The goal is a crystal with a band gap of 2.251 eV, within 0.200 eV, from among 9 crystals that contain aluminium. Each candidate is computed separately using PBEsol+U in VASP 6.6.1. The geometries come from an earlier relaxation with r2SCAN. The candidates and their known mean atomic masses are listed here.

```
candidate   structure  mean atomic mass (u)
LuAl2BiO6      P4/mmm                    53
Al2O3            R-3c                    20
Li2AlInTe4        I-4                    83
AlCuO2           R-3m                    31
AlInAg2Te4        I-4                   108
AlNi2Cu3O6       C2/m                    36
AlRuBi2O6        R-3m                    64
AlInCu2Te4        I-4                    97
ZnAl2O4        spinel                    26
```

Among crystals that contain aluminium, a higher mean atomic mass has mostly gone with a smaller band gap in earlier results. The choice of candidates follows this.

Starting with Li2AlInTe4, the result is 1.783 eV. Since the value is too low, the search moves to a lower mean atomic mass. AlRuBi2O6, with 64 u, gives 0.000 eV. The result for AlRuBi2O6 moved away from the target, against the rule of thumb. The mean atomic mass is evidently not all that counts. The search continues. To raise the value, a candidate with a lower mean atomic mass is taken: AlCuO2, at 31 u. The result is 2.177 eV. This crystal fulfils the condition. The search ends after three runs.